We have 9 crystals that contain aluminium. We want one with a formation energy of −0.5401 eV/atom, give or take 0.0400 eV/atom. Each candidate is calculated separately with PET-OMAD-S in UPET 0.3.1. Here is a table of the volume per atom for all candidates. The values come from earlier calculations.

| candidate | structure | volume per atom (Å³) |
|---|---|---|
| AlGaIn2As4 | I-4 | 25.360 |
| ScAlGaInN4 | P1 | 12.725 |
| ScAl2InN4 | I-4 | 12.469 |
| Al6GaBN8 | Pm | 9.999 |
| Sc2AlInN4 | Pmm2 | 10.869 |
| KAlTeS | Pmm2 | 31.475 |
| LiAl2Rh | Heusler | 13.346 |
| Al6In | C2/m | 17.585 |
| LiAlGe | half-Heusler | 17.607 |

We can use earlier results for crystals that contain aluminium. In these, a larger volume per atom usually comes with a higher formation energy. So the volume per atom helps us choose. Let us begin with Al6In. Its formation energy is 0.0762 eV/atom. This result is too high. So we pick a crystal with a smaller volume per atom. We choose Al6GaBN8, whose volume per atom is 9.999 Å³. It gives −1.2462 eV/atom. By a straight line through the last two points, the target lies near 14.050 Å³ in volume per atom. LiAl2Rh (13.346 Å³) is nearest and gives −0.6991 eV/atom. After three runs, the search has not found the crystal it was looking for. The search rule and the results so far both point to a volume per atom between 13.346 Å³ and 17.585 Å³. We checked the remaining candidates against this range. None of them falls inside it. For comparison, the closest result was −0.6991 eV/atom, for LiAl2Rh.